The mean nearest-neighbour distance of LuNiSb (half-Heusler) is to be brought to 2.64 Å, within 0.01 Å, by choice of the pressure. Runs at several settings are calculated with PBEsol in GPAW. No settings other than 0, 2, 4 and 8 GPa are accessible for the runs.

The search is started at 0 GPa, where 2.67 Å results. Because pressure usually brings the atoms closer together, a value that is too high indicates on which side the next setting should lie. The setting 2 GPa was taken and yielded 2.66 Å. Since the last step was in the right direction but too small, 4 GPa is calculated next, yielding 2.64 Å. The target of 2.64 Å is reached within the tolerance. No further settings were tried.